Question: at which biaxial strain in the (10-10) plane does the mean nearest-neighbour distance of GaInP2 (P3m1) reach 2.421 Å, within 0.001 Å? The answer is obtained from PBE calculations in VASP 6.6.1. Calculations are available only at -2.25, -1.5, -0.75 and 0 %.

Starting at 0 %, the value obtained is 2.441 Å. The result is too high. The next setting, -0.75 %, was taken on the side indicated by the fact that stretching a crystal usually moves its atoms apart. It gave 2.431 Å. By a linear estimate from the two latest runs, the target lies at about -1.50 %. The run is made at -1.5 %, the nearest possible setting, and gives 2.421 Å. The deviation from the target 2.421 Å is within the tolerance, so the search stops here.